At what thickness of a film with (11-20) faces would the mean nearest-neighbour distance of TaNbCN (P3m1) reach 2.1390 Å, within 0.0020 Å? Calculations with PBE in Quantum ESPRESSO were used to find out. Only a fixed set of settings was available for the simulations: 4.5, 6, 7.5 and 9 Å.

The first run, at 6 Å, gave 2.1100 Å. Too low, and with only one point the direction was unknown. A second run at 4.5 Å gave 2.1053 Å. Since the last step had gone the wrong way, a run at 9 Å, on the opposite side, followed. It gave 2.1457 Å. Since 6 Å and 9 Å bracketed the target, 7.5 Å was tried next and gave 2.1382 Å. That settled it. The result lay within the tolerance, and four runs had been enough.